To identify which of 13 crystals of space group P4/nmm has a formation energy of -0.91 eV/atom, within 0.07 eV/atom, candidates are calculated singly with WC in Quantum ESPRESSO 7.5. For each candidate, the mean nearest-neighbour distance from previous calculations is given in the table below.

```
candidate	mean nearest-neighbour distance (Å)
WO3	1.830
TiVSi	2.459
PdMoGe	2.569
ScTiSi	2.708
ZrTiC2	2.163
TaNbN	2.209
VWN	2.096
ZrTiSi	2.693
NaAlSi	2.750
PdIrGe	2.415
HfTiSi	2.675
TaVN	2.110
MoO3	1.803
```

Among crystals of space group P4/nmm, those with a larger mean nearest-neighbour distance have mostly had a higher formation energy in earlier results, and the search uses this as a guide.

First, TaNbN is calculated. Its formation energy is -0.83 eV/atom.

Too high. Moving to a smaller mean nearest-neighbour distance, the next candidate is ZrTiC2 (2.163 Å), with a result of -0.87 eV/atom.

This lies inside the tolerance, which identifies this crystal as the one sought.